Which of 13 crystals that contain nickel has a density of states near the Fermi level of 0.71 states/eV per atom, within 0.03 states/eV per atom? We calculate the density of states near the Fermi level one candidate at a time with PBEsol in SIESTA. Before the calculations, each crystal structure was relaxed with r2SCAN. The mean atomic mass of each candidate is already known and listed below.

| candidate | structure | mean atomic mass (u) |
|---|---|---|
| NiRu5 | P-6m2 | 94.0 |
| NiPdSn4 | P4/mmm | 106.7 |
| FeNi3 | Cu3Au type | 58.0 |
| TiAl2NiCu4 | Pmmm | 51.8 |
| NaNiO2 | C2/m | 28.4 |
| HfCoNiSi2 | I-4m2 | 70.5 |
| Nb2CoNi2Si4 | P3m1 | 52.7 |
| AlNi2Au | F-43m | 85.3 |
| Y2NiO4 | I4/mmm | 42.9 |
| Ni2Si | P6_3/mmc | 48.5 |
| Ni2AuSn | F-43m | 108.3 |
| CoNiB2 | P2_1/m | 34.8 |
| Ni4PtGe | P-6m2 | 83.7 |

For crystals that contain nickel, a higher density of states near the Fermi level has mostly been found together with a higher mean atomic mass, and the selection relies on this. We start with NiRu5, which gives 0.99 states/eV per atom. The result exceeds the target. We turn to HfCoNiSi2, whose mean atomic mass is lower at 70.5 u, and obtain 0.75 states/eV per atom. A straight line through the last two results puts the target at a mean atomic mass of about 66.6 u. Of the remaining candidates, FeNi3 comes nearest (58.0 u) and gives 0.73 states/eV per atom. After three runs, this crystal is identified as the one sought.